**Picking a crystal by band gap from crystals with the zinc-blende structure**

Question: which of the 8 crystals with the zinc-blende structure has a band gap of 1.87 eV, within 0.08 eV? I calculate the band gap with MS2 in GPAW 26.7.0, one candidate at a time. The structures were relaxed beforehand with PBEsol, not with the method used here.

Known mean atomic mass of each candidate:

```
candidate  mean atomic mass (u)
GaN                        41.9
AlP                        29.0
GeSn                       95.7
AlSb                       74.4
TiGe                       60.2
BAs                        42.9
InAs                       94.9
AlAs                       51.0
```

For crystals with the zinc-blende structure, earlier results suggest that the band gap is mostly smaller where the mean atomic mass is higher. I pick candidates on that basis. Run 1 is AlP, giving 1.99 eV. That is above the target. I move to a higher mean atomic mass and take GaN (41.9 u), which gives 1.88 eV. This crystal meets the target of 1.87 eV, and the search is over.